Goal: find, among 8 crystals that contain selenium, one with a minimum optical phonon frequency of 12.75 cm⁻¹ (±1.00 cm⁻¹). Each candidate is calculated in turn with revPBE+D3 in SIESTA 5.4.2. Here are the candidates with their volume per atom, taken from earlier calculations:

| candidate | structure | volume per atom (Å³) |
|---|---|---|
| MgZn2Te2Se | P3m1 | 28.47 |
| ZnSe | wurtzite | 23.14 |
| MgHg2Te2Se | P3m1 | 32.31 |
| MgCd2Te2Se | P3m1 | 32.04 |
| InCuSe2 | I-42d | 24.77 |
| Zn3TeSeS | P3m1 | 23.18 |
| Ga2TeSe | R3m | 28.65 |
| Zn2SeS | P-4m2 | 20.84 |

The choice uses a trend from earlier results for crystals that contain selenium: where the volume per atom is larger, the minimum optical phonon frequency is mostly lower.

First candidate MgZn2Te2Se, result 31.74 cm⁻¹.

Above the target. A larger volume per atom is tried with MgHg2Te2Se (32.31 Å³), which gives 12.59 cm⁻¹.

This crystal fits, so the search stops.